This search goes through 8 crystals of space group R3m that contain tin one at a time, calculating the maximum zone-centre phonon frequency without LO shift with LDA in VASP, until one reaches 197.07 cm⁻¹ within 20.00 cm⁻¹. The table below gives the volume per atom of every candidate, taken from earlier calculations.

| candidate | volume per atom (Å³) |
|---|---|
| Cd2Sn2Se3S | 23.120 |
| CdSnN2 | 15.332 |
| Hf2AgIrSn2 | 20.749 |
| Sn4SeS7 | 22.858 |
| ZrHfNi2Sn2 | 18.022 |
| ZnSnN2 | 13.171 |
| Si4SnC5 | 11.245 |
| BeSnAs2 | 21.616 |

Among crystals of space group R3m that contain tin, a larger volume per atom has mostly gone with a lower maximum zone-centre phonon frequency without LO shift in earlier results. The search uses this as a guide.

The first candidate is BeSnAs2, and its maximum zone-centre phonon frequency without LO shift comes out as 485.03 cm⁻¹. Since that is too high, Cd2Sn2Se3S is run next for its larger volume per atom (23.120 Å³). It gives 206.97 cm⁻¹. This crystal meets the target of 197.07 cm⁻¹, so no further candidates need checking.